### Search over the shear strain between [010] and [001] for a target mean nearest-neighbour distance of Al2Ga2P3N (Pm)

Using PET-OMAD-S in UPET, we searched for the shear strain between [010] and [001] at which the mean nearest-neighbour distance of Al2Ga2P3N (Pm) came to 2.1487 Å, within 0.0005 Å. For this question, the available settings were 0, +1.5, +3 and +4.5 %, and each run used one of these values.

I started at +4.5 %, which gave 2.1420 Å. With the first result too low at the outermost setting, only one direction was left to search. I then ran +1.5 %, and it gave 2.1485 Å. The result was within the tolerance, and the search ended here after two runs.